We look for the biaxial strain in the (001) plane that gives LuIO (P4/nmm) a density of 8.025 g/cm³, within 0.020 g/cm³. Each run is a PBE+D3(BJ) calculation in VASP. You can run the calculation at -2, -1, 0, +1 and +2 %, but at no other setting.

At 0 %, the first run gives 7.824 g/cm³.

The current value is too low. Because stretching a crystal usually lowers its density, the next setting is -2 %. This run gives 8.037 g/cm³.

We are close enough to 8.025 g/cm³ now, so we stop. In total we made two runs.

Between the runs, interpolation gives exactly 8.025 g/cm³ at about -1.89 %.